# A screen of crystals that contain iridium for a given Young's modulus

Which of 10 crystals that contain iridium has a Young's modulus of 284.71 GPa, within 20.00 GPa? We calculate the Young's modulus for one candidate at a time, with PET-MAD-S 1.6 in UPET. The volume per atom of every candidate is known from earlier calculations. Here they are.

```
candidate   structure  volume per atom (Å³)
SrCd4Ir          Pmma                23.749
Al2CuIr        P4/mmm                13.236
GaIr2Sb         P-6m2                17.910
NbIr3      Cu3Au type                14.835
TiIrSi2        P2_1/m                14.133
ZnPdIr2B2          Cc                12.304
Al4CuIr          I422                15.145
La3AgIr8          R3m                18.676
AlIrMo6          Pm-3                15.215
HfTaIr6         Fm-3m                15.070
```

Earlier results hold a useful hint for crystals that contain iridium. Those with a larger volume per atom tend to have a lower Young's modulus. So the volume per atom guides the search.

First we calculate NbIr3. Its Young's modulus is 479.08 GPa. Too high. We need a larger volume per atom, so we take La3AgIr8 (18.676 Å³). It gives 139.57 GPa. A linear estimate through the two most recent results gives a volume per atom of about 17.034 Å³. Of the candidates still available, GaIr2Sb lies nearest at 17.910 Å³, and its result is 152.74 GPa. This is too low. So we pick a crystal with a smaller volume per atom: HfTaIr6, with 15.070 Å³. It gives 464.93 GPa. The value is above the target. Next comes AlIrMo6, whose volume per atom is larger at 15.215 Å³. The result is 292.70 GPa. AlIrMo6 meets the target with 292.70 GPa. The search took five runs.